The minimum direct gap of YPO4 (I4_1/amd) as a function of shear strain between [100] and [001], with a search for a target value

Using HSE06@PBE in GPAW 26.7.0, I searched for the shear strain between [100] and [001] that gives YPO4 (I4_1/amd) a minimum direct gap of 8.04 eV, within 0.01 eV. The calculations start from structures previously relaxed with r2SCAN. My calculations cover 0, +2.25, +4.5 and +6.75 % and nothing else.

The run at 0 % comes first and gives 8.08 eV.

At the extreme setting used first, the computed value is too high. The remaining settings lie on a single side, and +4.5 % is taken next. It gives 8.04 eV.

It meets the target of 8.04 eV within the tolerance, so I made no further runs.